r2SCAN calculations in VASP, one candidate at a time, are used to find which of 9 crystals that contain potassium has a band gap of 7.285 eV to within 0.200 eV. The candidates and their mean nearest-neighbour distances, as found in earlier calculations, are as follows.

```json
[
  {"candidate": "KNaH2S2", "structure": "Pm", "mean nearest-neighbour distance (Å)": 1.8354},
  {"candidate": "RbKTe3", "structure": "Cmc2_1", "mean nearest-neighbour distance (Å)": 3.1460},
  {"candidate": "KInS2", "structure": "R-3m", "mean nearest-neighbour distance (Å)": 2.7895},
  {"candidate": "K2MoO4", "structure": "C2/m", "mean nearest-neighbour distance (Å)": 2.0327},
  {"candidate": "K5Cd2As3", "structure": "I4/mmm", "mean nearest-neighbour distance (Å)": 3.1713},
  {"candidate": "KHF2", "structure": "R-3m", "mean nearest-neighbour distance (Å)": 1.5160},
  {"candidate": "K5PS4Cl2", "structure": "Amm2", "mean nearest-neighbour distance (Å)": 2.6576},
  {"candidate": "KBe2BO3F2", "structure": "R32", "mean nearest-neighbour distance (Å)": 1.5906},
  {"candidate": "K3AuSi3Ge", "structure": "Pmn2_1", "mean nearest-neighbour distance (Å)": 2.7607}
]
```

Among crystals that contain potassium, a larger mean nearest-neighbour distance has mostly gone with a smaller band gap in earlier results. The search uses this to pick candidates.

1. K5PS4Cl2 is calculated first and gives 3.246 eV.
2. Too low. KBe2BO3F2, whose mean nearest-neighbour distance is 1.5906 Å, is smaller in mean nearest-neighbour distance and gives 6.983 eV.
3. Below target. Next is KHF2, with a smaller mean nearest-neighbour distance of 1.5160 Å: 7.383 eV.

This crystal is the one that was looked for, and the search ends.